Finding the strain along [001] under uniaxial stress that gives Ca3SbN (Pm-3m) the wanted volume per atom

The target is a volume per atom of 22.306 Å³ for Ca3SbN (Pm-3m), within 0.030 Å³, and the setting to be found is the strain along [001] under uniaxial stress. All runs use PBEsol in Quantum ESPRESSO. Calculations can be run only at the following settings: 0, +1.2, +2.4 and +3.6 %.

The first run, at +3.6 %, gives 22.679 Å³.
With the result too high, the choice of the next setting follows from the fact that stretching a crystal usually gives it more volume. Running +2.4 % gives 22.495 Å³.
From the last two runs, a linear estimate places the target near +1.2 %. The run at +1.2 %, the nearest available setting, gives 22.311 Å³.
With this result inside the tolerance, the search for 22.306 Å³ is complete after three runs.